## Screening crystals of space group R3 that contain oxygen by minimum direct gap

Which crystal, of 12 crystals of space group R3 that contain oxygen, reaches a minimum direct gap of 2.676 eV, within 0.090 eV? Candidates are calculated singly with PBEsol in VASP 6.6.1. Known values of the formation energy, from earlier calculations:

```
candidate    formation energy (eV/atom)
LaScAlBiO6                      −2.9202
SrCdSn2O6                       −1.9194
NaLiHfMoO6                      −2.5344
Li16TaNbP8O                     −0.8185
ZrZn2GeO6                       −2.1373
LuScAlInO6                      −2.9428
MgZr2ZnO6                       −2.9291
YScIn2O6                        −2.6302
In3AsO6                         −1.4509
V2CuHO6                         −1.7509
LuAl2GaO6                       −2.9460
TaNbH2O6                        −2.0710
```

Earlier results for crystals of space group R3 that contain oxygen show that those with a higher formation energy mostly have a smaller minimum direct gap. This guides the choice of candidate.

For SrCdSn2O6, the first candidate, the minimum direct gap comes out as 1.785 eV.

Since the value is too low, NaLiHfMoO6 is tried next for its lower formation energy of −2.5344 eV/atom. It gives 2.288 eV.

Below the target. LaScAlBiO6 has a lower formation energy, −2.9202 eV/atom, and gives 2.674 eV.

A match. Search finished after three runs.